Finding the pressure that gives LiAgO (half-Heusler) the wanted lattice parameter a

We searched for the pressure that brings the lattice parameter a of LiAgO (half-Heusler) to 5.07 Å within 0.02 Å, calculating each setting with revPBE+D3(BJ) in Quantum ESPRESSO. Calculations are available only at 0, 5, 10 and 20 GPa, so the answer is limited to these settings.

At 5 GPa, the starting point, the result is 5.22 Å. Given that pressure usually shortens the lattice parameters, a value that is too high points toward 20 GPa, and the run there gave 5.03 Å. Between 5 GPa and 20 GPa the value passes the target, so 10 GPa is chosen next. The result is 5.14 Å. The search ends without a match. The settings 10 GPa and 20 GPa are neighbours, and the target of 5.07 Å falls between their results, yet both miss the tolerance. The closest result, 5.03 Å, comes from 20 GPa. Interpolating linearly between the two suggests about 16.4 GPa.